### Which of the films with (110) faces has the surface energy we want?

The task is to find, among 12 films with (110) faces, a crystal whose surface energy is 0.588 J/m² within 0.050 J/m². I run PET-OMat-S+D3(BJ) in UPET for one candidate after another. Here is the mean nearest-neighbour distance of each candidate, as known from previous calculations.

```
candidate,crystal structure,film,mean nearest-neighbour distance (Å)
ZnTe(110),zinc blende,6.6 Å,2.6057
GaP(110),zinc blende,7.8 Å,2.3410
NaI(110),rock salt,11.3 Å,3.1298
LuNiP(110),half-Heusler,4.1 Å,2.3688
MgSiN2(110),I-42d,9.8 Å,1.8005
GaSb(110),zinc blende,13.2 Å,2.6528
KCl(110),rock salt,11.0 Å,3.0874
In2Ge2O7(110),C2/m,10.6 Å,1.8417
CdS(110),zinc blende,14.6 Å,2.5108
InAgS2(110),I-42d,4.1 Å,2.4375
ZnSnSb2(110),I-42d,6.8 Å,2.6989
RbCl(110),CsCl type,8.2 Å,3.3944
```

Earlier results for films with (110) faces show that those with a larger mean nearest-neighbour distance mostly have a lower surface energy. I use this to choose the next candidate.

I start with KCl(110). The calculation gives 0.371 J/m².

The result is below the target. I therefore choose ZnSnSb2(110), with a smaller mean nearest-neighbour distance of 2.6989 Å, and get 0.618 J/m².

It matches the target of 0.588 J/m² within the tolerance, so this is the crystal I was looking for.